Target: a density of 9.0 g/cm³, within 0.3 g/cm³, among 9 crystals of space group Pm-3n. Candidates are computed in turn with PBEsol in the unnamed code.

Already known for all candidates is the mean atomic mass:

| candidate | mean atomic mass (u) |
|---|---|
| Cu | 64 |
| Ca | 40 |
| Nb3Tl | 121 |
| BN | 12 |
| Mo3Ge | 90 |
| Te | 128 |
| SiC | 20 |
| AlN | 20 |
| GaN | 42 |

Earlier results for crystals of space group Pm-3n show that a higher mean atomic mass mostly goes with a higher density, which guides the choice. BN comes first. Its density is 2.9 g/cm³. To go up, the next choice is Mo3Ge, whose mean atomic mass of 90 u is higher. It gives 10.1 g/cm³. The result is too high. Next comes Cu, whose mean atomic mass is lower (64 u). It gives 9.1 g/cm³. The result meets the target of 9.0 g/cm³, which ends the search with this crystal.